This page records a search for the biaxial strain in the (001) plane that gives Sc3AlN4 (C2/m) a maximum zone-centre phonon frequency without LO shift of 691.5 cm⁻¹, within 1.0 cm⁻¹. All runs were made with r2SCAN in the unnamed plane-wave code. Runs can be performed at the following settings only: -2.4, -1.6, -0.8 and 0 %.

A starting run at 0 % yields 683.5 cm⁻¹. Too low a value was returned by the first run, made at an extreme setting. This left settings on a single side, of which -0.8 % was taken next. It gave 691.8 cm⁻¹. With this, the target of 691.5 cm⁻¹ is met within the tolerance, and the search is ended. About -0.771 % is obtained by interpolation as the setting for exactly 691.5 cm⁻¹.